To find where the density of H3C5 (P2_1/c) equals 1.768 g/cm³ within 0.020 g/cm³, we vary the pressure and calculate each setting with r2SCAN+D3(BJ) in the unnamed plane-wave code. We compute this quantity only at 0, 2, 4 and 6 GPa.

The first run, at 0 GPa, gives 1.446 g/cm³. So far the value is too low. The known trend that pressure raises the density points toward 2 GPa, and the run there produces 1.593 g/cm³. The straight line through the two most recent points crosses the target at roughly 4.4 GPa. Running at 4 GPa, as close as the settings allow, gives 1.687 g/cm³. Drawing a straight line through the two latest results places the target at about 5.7 GPa. At the nearest setting, 6 GPa, we find 1.756 g/cm³. The result meets the tolerance, and no further runs are needed.